### Matching a desired change in volume per atom within a set of indium-doped crystals that contain tin

Our question is which of 10 indium-doped crystals that contain tin has a change in volume per atom equal to 1.32 %, within a tolerance of 0.10 %. We answer it by calculating one candidate at a time, with PBE in GPAW. The table below lists the distance to the site's neighbours of each candidate, as known from earlier calculations.

| candidate | crystal structure | defect | mean distance to neighbours (Å) |
|---|---|---|---|
| GeSnSe4 | I-4 | In-doped, +1.5% biaxial strain in the (001) plane, cell of 30 atoms | 2.633 |
| ScSnSe2I | I-4m2 | In-doped, cell of 25 atoms | 3.073 |
| Cs2SnCl6 | Fm-3m | In-doped, cell of 36 atoms | 2.545 |
| SnSiO4 | C222_1 | In-doped, cell of 24 atoms | 2.049 |
| Si3Ge3SnC | Cm | In-doped, cell of 32 atoms | 2.280 |
| Ge2SnTeSe2 | P3m1 | In-doped, cell of 24 atoms | 2.933 |
| Ba2SnO4 | I4/mmm | In-doped, cell of 35 atoms | 2.178 |
| Cu2ZnSnS4 | I-42m | In-doped, cell of 32 atoms | 2.515 |
| Ge2Sn4Te5Se | P3m1 | In-doped, cell of 36 atoms | 3.202 |
| SnSe | rock salt | In-doped, cell of 32 atoms | 3.031 |

For indium-doped crystals that contain tin, earlier results suggest a simple rule: where the distance to the site's neighbours is larger, the change in volume per atom is mostly smaller. We let this rule guide the search.

A first calculation is made for In-doped GeSnSe4. The result is -0.27 %. Because this is too low, the next run is for In-doped Si3Ge3SnC, a crystal with a smaller distance to the site's neighbours (2.280 Å). It yields -0.16 %. The result falls short of the target. Following the rule of thumb, we move to a smaller distance to the site's neighbours and calculate In-doped SnSiO4, whose distance to the site's neighbours is 2.049 Å. The result is 6.35 %. If we draw a straight line through the last two results, we expect the target near a distance to the site's neighbours of 2.227 Å. The closest remaining crystal is In-doped Ba2SnO4 (2.178 Å), which yields 0.99 %. In summary, the search closes without a result. The results so far and the guiding rule point to a distance to the site's neighbours between 2.049 Å and 2.178 Å, but no untried candidate lies in that range. Across four runs, the closest value was 0.99 %, obtained for In-doped Ba2SnO4.